This search looks for the strain along [001] under uniaxial stress that gives Ir3Ge7 (Im-3m) a uniaxial stress of −1.92 GPa ± 0.20 GPa. The runs are made with PET-MAD-S 1.6 in UPET 0.3.1. Runs are possible only at -1, -0.5, +0.5 and +1 %.

The search starts at +0.5 %. The result is 0.97 GPa. So far the value is too high. It is known that more stretching needs more tensile stress. This points to −0.5 % as the next setting. The result is −0.89 GPa. A linear estimate from the last two runs puts the target at about −1.05 %. The closest setting on offer is −1 %. It gives −1.90 GPa. The target is met at −1 %, with −1.90 GPa. That took three runs.